Here the search runs over 13 crystals that contain lead, seeking a maximum zone-centre phonon frequency without LO shift of 199.03 cm⁻¹ within 20.00 cm⁻¹. We compute one candidate at a time, with MACE-MPA-0 in MACE.

From earlier calculations, the candidates have these values of volume per atom:

```
candidate           volume per atom (Å³)
Sc2PbB2S7 (R32)                   29.456
ZrSnPb2O6 (P4mm)                  14.752
Li2SiPbO4 (P3_121)                12.145
CaRu2PbO6 (R3m)                   12.734
SrPbSe2 (R-3m)                    30.960
NbAlPb2O6 (Pmm2)                  13.010
GeSn2Pb3 (Cm)                     36.707
Ni6Pb2B (P-62m)                   13.645
Ba2PbP2 (P-4m2)                   33.871
LaTaPb2O6 (P4/mmm)                16.288
SnPb2Se4 (Ama2)                   31.060
CaNb2PbO6 (P4/mmm)                13.479
BaSrRuPbO6 (I-4)                  15.295
```

For crystals that contain lead, previous results suggest that the maximum zone-centre phonon frequency without LO shift is mostly lower where the volume per atom is larger. The choice is guided by this. The first candidate is BaSrRuPbO6, with a maximum zone-centre phonon frequency without LO shift of 482.79 cm⁻¹. The value exceeds the target, so we turn to a crystal with a larger volume per atom. For Sc2PbB2S7, at 29.456 Å³, the result is 771.37 cm⁻¹. The result for Sc2PbB2S7 runs against the guide and away from the target, which shows that the volume per atom alone does not settle the matter. The search continues. To bring the value down, we pick Ba2PbP2, whose volume per atom of 33.871 Å³ is larger. This yields 199.16 cm⁻¹. Since the result lies within the tolerance, this is the crystal sought and no further candidates need checking.